Exercise: which of 9 crystals that contain barium has a transverse speed of sound of 3.71 km/s, within 0.06 km/s? The transverse speed of sound is calculated with SevenNet-0+D3(BJ) in SevenNet, one candidate at a time. From earlier calculations, the candidates have the following values of volume per atom.

| candidate | structure | volume per atom (Å³) |
|---|---|---|
| BaLiF3 | cubic perovskite | 12.99 |
| BaSrCa2F8 | P2/m | 15.97 |
| K2BaMgP2O8 | P-3m1 | 13.26 |
| Ba2LaNbO6 | C2/m | 16.36 |
| BaTaNO2 | P4mm | 14.11 |
| BaLiGaF6 | P-31c | 14.92 |
| BaSrZrTiO6 | F-43m | 13.59 |
| BaSrF4 | Fd-3m | 18.54 |
| BaSrF4 | Imma | 18.50 |

Guide: in earlier results for crystals that contain barium, the transverse speed of sound is mostly lower where the volume per atom is larger.

The first candidate is BaSrF4 (Fd-3m), with a transverse speed of sound of 2.30 km/s. The result is below the target, so we move to a smaller volume per atom and take BaSrZrTiO6, at 13.59 Å³. Result: 3.95 km/s. A straight line through the last two results puts the target at a volume per atom of about 14.31 Å³. Of the crystals left, BaTaNO2 comes nearest (14.11 Å³), and it gives 3.29 km/s. The results so far and the rule guiding the search place the volume per atom of the wanted crystal between 13.59 Å³ and 14.11 Å³. No untried candidate lies in this range, so the search ends without a match. The closest result was that of BaSrZrTiO6, at 3.95 km/s.